Setting the pressure for a given volume per atom of Ba2TiTaO6 (Fm-3m)

It is to be determined at which pressure a volume per atom of 13.02 Å³ ± 0.02 Å³ is obtained for Ba2TiTaO6 (Fm-3m). r2SCAN calculations are run in VASP for this. Only the settings 0, 1.5, 3 and 4.5 GPa can be used for the runs.

The first run is made at 0 GPa, and 13.32 Å³ is obtained. It is known that pressure lowers the volume per atom. With the current value too high, the search was therefore moved to 1.5 GPa, which gave 13.22 Å³. The linear estimate from the last two runs is about 4.5 GPa. At 4.5 GPa, the closest setting available, 13.01 Å³ is obtained. This result is accepted, as it falls within the tolerance of the target. The search required three runs.

A complete list of the runs described above is given in the following table, in order of execution.

| pressure (GPa) | volume per atom (Å³) |
|---|---|
| 0 | 13.32 |
| 1.5 | 13.22 |
| 4.5 | 13.01 |